### Y2GaInO6 (P-6m2): adjusting the pressure to match a given density

Let us find the pressure at which Y2GaInO6 (P-6m2) reaches a density of 5.897 g/cm³, to within 0.010 g/cm³. We try settings one at a time, calculating each with UPET 0.3.1 at the PET-OMAD-S+D3(BJ) level. Keep in mind that results can be obtained for 0, 2, 4 and 8 GPa only, so those are the settings we can check.

The first run, at 2 GPa, gives 5.938 g/cm³.

With the result too high, we use a piece of physics: pressure raises the density. That puts the next setting at 0 GPa, and the calculation gives 5.867 g/cm³.

Settings 0 GPa and 2 GPa sit next to each other and bracket the target of 5.897 g/cm³, but both results fall outside the tolerance. So there is no setting to report, only the closest one, 0 GPa, which gives 5.867 g/cm³. Interpolating linearly between the two gives an estimate of about 0.8 GPa.